Screening crystals that contain magnesium for a target maximum zone-centre phonon frequency without LO shift

Runs with PBEsol in GPAW 26.7.0 are made on 8 crystals that contain magnesium, one candidate at a time, to find one with a maximum zone-centre phonon frequency without LO shift of 290 cm⁻¹ to within 10 cm⁻¹.

The volume per atom of each candidate is known from earlier calculations:

| candidate | structure | volume per atom (Å³) |
|---|---|---|
| MgHg3O4 | P-4m2 | 16.0 |
| MgZn2CdO4 | Pm | 12.8 |
| MgCl2 | Pnnm | 21.3 |
| MgZnCd2O4 | P3m1 | 13.9 |
| MgZn3SeS3 | P3m1 | 20.8 |
| SrMgTe2 | P4/mmm | 31.7 |
| Ca2MgTe3 | P-3m1 | 29.3 |
| MgCuSb | half-Heusler | 19.5 |

Previous results suggest that, for crystals that contain magnesium, the maximum zone-centre phonon frequency without LO shift is mostly lower where the volume per atom is larger. Candidates are picked with this in mind.

The first candidate is MgZn2CdO4, and its maximum zone-centre phonon frequency without LO shift comes out as 581 cm⁻¹. Too high. Moving to a larger volume per atom, we try MgCl2 (21.3 Å³), which gives 319 cm⁻¹. Above target, hence a candidate with a larger volume per atom: Ca2MgTe3, with 29.3 Å³, giving 245 cm⁻¹. Search ended with nothing in range. To reach 290 cm⁻¹, the crystal would need a volume per atom somewhere between 21.3 Å³ and 29.3 Å³, judging by the results so far and the rule we have followed. No untried candidate falls there. Best result: 319 cm⁻¹, for MgCl2.